We search for the pressure that gives Rb2Se (antifluorite) a density of 3.793 g/cm³ within 0.030 g/cm³. The density is calculated with SCAN in VASP 6.6.1. Only the settings 0, 1, 2 and 4 GPa are available for calculation.

A first calculation at 0 GPa gives 3.208 g/cm³. The search has so far given a value that is too low. We used the fact that pressure raises the density to choose the next setting. That setting is 1 GPa. The result is 3.393 g/cm³. A linear estimate gives about 3.2 GPa. The nearest setting that can be used is 4 GPa. It gives 3.811 g/cm³. This result matches the target of 3.793 g/cm³ within the tolerance. The search ends here, after three runs.